Among 12 crystals that contain zirconium, we want one with a c-axis phonon-limited resistivity at 300 K of 11.10 μΩ cm, give or take 0.70 μΩ cm. The calculations use PBEsol in the unnamed plane-wave code and treat one candidate per run. For each candidate, the Fermi velocity is already available from earlier calculations. The values are as follows.

```
candidate	structure	mean Fermi velocity (×10⁵ m/s)
ZrHfSiGe	P4/mmm	4.070
ZrTiN2	P4/mmm	7.491
Zr2CN	P4/mmm	8.020
ZrCu	P4/nmm	4.965
ZrTiC2	P4/mmm	4.830
ZrNbCN	P3m1	4.908
ZrNbCN	R3m	6.773
ZrHfN2	R-3m	8.846
ZrTiN2	R3m	4.373
ZrNbC2	P4/mmm	6.699
YZrN2	R-3m	8.376
ZrNbN2	P-6m2	4.322
```

To choose the next candidate, the workflow relies on earlier results for crystals that contain zirconium: in these, a higher Fermi velocity mostly comes with a lower c-axis phonon-limited resistivity at 300 K. The first candidate is Zr2CN, and its c-axis phonon-limited resistivity at 300 K comes out as 12.17 μΩ cm. Since the value is too high, we pick YZrN2, whose Fermi velocity is higher at 8.376 ×10⁵ m/s. The calculation gives 11.36 μΩ cm. This crystal therefore meets the target of 11.10 μΩ cm, and the search is complete after two runs.